We sought to identify which of 10 films that contain oxygen has a band gap of 1.09 eV, to within 0.20 eV, by calculating the band gap of one candidate at a time with PBE+D4 in CP2K.

For reference, the previously calculated mean nearest-neighbour distance of each candidate is given in the table.

| candidate | crystal structure | film | mean nearest-neighbour distance (Å) |
|---|---|---|---|
| Zn3SeO2(10-10) | – | 8 Å, Se at the surface | 2.0395 |
| SiO2(001) | rutile | 6.7 Å | 1.7103 |
| KBrO3(11-20) | R3m | 8.9 Å | 1.9297 |
| Li2In2S3O(11-20) | – | 8 Å, O at the surface | 2.2102 |
| CaSO4(110) | F-43m | 12.0 Å | 1.6253 |
| Bi2TeO2(101) | I4/mmm | 7.7 Å | 2.3954 |
| ZnO(10-10) | – | 8 Å, O at the surface | 1.9186 |
| Bi2SeO2(101) | I4/mmm | 11.2 Å | 2.3810 |
| MgO(11-20) | P6_3/mmc | 5.2 Å | 2.0012 |
| Zn3TeO2(10-10) | – | 8 Å, Te at the surface | 2.0807 |

For films that contain oxygen, previous calculations indicate that those with a larger mean nearest-neighbour distance mostly have a smaller band gap, and the next candidate was chosen on this basis.

We began with Li2In2S3O(11-20), for which the band gap was calculated to be 2.28 eV. With the result above the target, the search moved to Bi2TeO2(101), whose mean nearest-neighbour distance is larger at 2.3954 Å, and obtained 0.94 eV. As the value lies within the tolerance, this is the crystal sought, found after two runs.